Calculations with rSCAN (VASP 6.6.1) were used to establish which pressure brings the density of states near the Fermi level of VGa3 (Pm-3n) to 0.578 states/eV per atom, with a tolerance of 0.010 states/eV per atom. Before these calculations, the structures had been relaxed with PBEsol. Only the settings 0, 10, 15 and 20 GPa were accessible in the calculations.

Starting at 20 GPa, the calculation yields 0.680 states/eV per atom. The first run was made at one end of the available range, and its result was too high. Only settings on one side of it therefore remain, and the next run uses 15 GPa, which gives 0.635 states/eV per atom. A straight line through the last two runs reaches the target at about 8.7 GPa. The nearest available setting is 10 GPa, which gives 0.597 states/eV per atom. The last step went in the right direction but not far enough, so the next run is at 0 GPa, which gives 0.549 states/eV per atom. The settings 0 GPa and 10 GPa are neighbours among those available, and the target of 0.578 states/eV per atom lies between their results. Neither result is within the tolerance, however. The closer of the two is 10 GPa, with 0.597 states/eV per atom, and a straight line between the two results reaches 0.578 states/eV per atom at about 6.0 GPa.